## SnO2 (rutile): the share of Sn replaced by Si that gives a chosen Young's modulus

Search over share of Sn replaced by Si for SnO2 (rutile). Target Young's modulus: 318 GPa within 20 GPa. Each run is a PET-OMAD-S calculation in UPET. Calculations can be done for 0, 25, 50, 75 and 100 % and for no other settings.

First setting 100 %. The value comes out as 492 GPa. An extreme setting was used for the first run. The value it gave was too high. The search can only move one way from there. 50 % came next. It gave 254 GPa. Drawing a straight line through the two latest runs points to about 63 %. So the next run is at 75 %, which gives 372 GPa. The search ends without a match. Settings 50 % and 75 % bracket the target of 318 GPa. Neither is close enough. 75 % comes closest, with 372 GPa. Interpolating between the two gives about 64 %.